## Search for a wanted band gap among crystals that contain gallium

Out of 12 crystals that contain gallium, one with a band gap of 1.43 eV is wanted, within 0.06 eV. The band gap of each candidate is calculated separately, with revTPSS in VASP. Structural relaxation was done in advance with LDA, and these calculations start from the relaxed structures. Each candidate's mean atomic mass is already available and is shown in the table below.

| candidate | mean atomic mass (u) |
|---|---|
| GaAgSeO (R3m) | 68 |
| GaAlAs2 (Cm) | 62 |
| Y6ScGaN8 (C2/m) | 48 |
| Lu2GaBiO6 (P-6m2) | 72 |
| ScGaN2 (Cm) | 36 |
| Ga4Sb3As (Pmm2) | 90 |
| Al2Ga2InP5 (Imm2) | 46 |
| GaAlAs2 (Pmc2_1) | 62 |
| Ga2SbAs (R3m) | 84 |
| Ga4AsP3 (Pmm2) | 56 |
| GaAlAs2 (Pmn2_1) | 62 |
| GaAgTeO (R3m) | 80 |

The selection is guided by a trend seen in earlier results for crystals that contain gallium: a higher mean atomic mass mostly comes with a smaller band gap.

The first candidate is Y6ScGaN8, and its band gap comes out at 0.24 eV. That is too low. A candidate with a lower mean atomic mass is needed, so ScGaN2 (36 u) comes next and gives 2.00 eV. A straight line through the last two results puts the target at a mean atomic mass of about 40 u. Of the candidates left, Al2Ga2InP5 comes nearest, at 46 u, and it gives 1.42 eV. This meets the target: Al2Ga2InP5 gives 1.42 eV. In total, three runs were needed.